Among 9 crystals that contain cadmium, we search for one with a minimum direct gap of 2.317 eV, within 0.050 eV. Candidates are calculated one at a time with HSE06 in VASP 6.6.1.

Each candidate's mean atomic mass is already available, as listed below.

```
candidate,mean atomic mass (u)
CdSiN2 (Pna2_1),42.13
CdTe (P6_422),120.00
CdSe (wurtzite),95.69
CdAg2SiTe4 (I-4),108.33
CdGeN2 (Pna2_1),53.26
AlCdAsSe (R3m),73.32
Be2Cd3Se4S (I-4m2),70.32
CdS (zinc blende),72.23
CdO (wurtzite),64.20
```

In crystals that contain cadmium, earlier results link a higher mean atomic mass mostly to a smaller minimum direct gap. This trend guides which candidate comes next.

The minimum direct gap of CdO, the first candidate, comes out as 1.105 eV. Since the value falls short of the target, CdSiN2 follows, with a lower mean atomic mass (42.13 u) and a result of 3.434 eV. A straight line through the last two results puts the target at a mean atomic mass of about 52.71 u. Of those left, CdGeN2 comes nearest (53.26 u) and gives 2.348 eV. This crystal satisfies the target within tolerance and is the one sought.